The question here is which of 12 films that contain iodine has an electron affinity of 2.490 eV, to within 0.080 eV. I calculated the electron affinity of the candidates one after another with PBE, using GPAW. The following table gives the previously calculated mean nearest-neighbour distance for each candidate.

```
candidate       crystal structure                     film  mean nearest-neighbour distance (Å)
Ba6SiGeI4(010)               Fdd2                   10.7 Å                                3.323
Li5I3Br2(110)                   –  11 Å, Br at the surface                                2.747
Tl3ICl2(11-20)              P-6m2                    6.9 Å                                3.061
CsKI2(110)                      –   11 Å, K at the surface                                3.611
BiSeI(010)                   Pnma                    4.2 Å                                2.750
InTlI2(010)                     –  12 Å, Tl at the surface                                3.375
GaInBiI(10-10)             P6_3mc                    4.4 Å                                2.866
Cs2KI3(001)                     –  11 Å, Cs at the surface                                3.598
KNa2I3(001)                     –  11 Å, Na at the surface                                3.325
BaI2(001)                    Pnma                   10.8 Å                                3.485
CsRb2I3(110)                    –  10 Å, Rb at the surface                                3.907
LiBiI4(110)                  Imma                    6.3 Å                                2.862
```

I chose candidates using a trend seen in earlier results for films that contain iodine: those with a larger mean nearest-neighbour distance mostly have a smaller electron affinity.

The search opened with LiBiI4(110), which yielded 4.062 eV. This is too high, so I turned to a crystal with a larger mean nearest-neighbour distance: BaI2(001), whose mean nearest-neighbour distance is 3.485 Å. It gave 2.541 eV. This crystal is therefore the one I was looking for.